Here we want to know what pressure brings the volume per atom of Fe3CoNi2 (Pmmm) to 10.59 Å³, within a tolerance of 0.04 Å³. Each step is a calculation with CHGNet 0.3.0 using the chgnet package. You cannot pick any value you like here. Runs are possible at 0, 2.5, 5 and 7.5 GPa, and at no other settings.

Our first try is at 7.5 GPa, and it gives 10.40 Å³. So far the value is too low. Since pressure lowers the volume per atom, the next setting should lie on the side this points to, so we try 2.5 GPa. It gives 10.91 Å³. Using a straight line through the two latest results, the estimate is about 5.6 GPa. The closest setting we can use is 5 GPa, and it yields 10.61 Å³. We are now within the tolerance, which ends the search after three runs.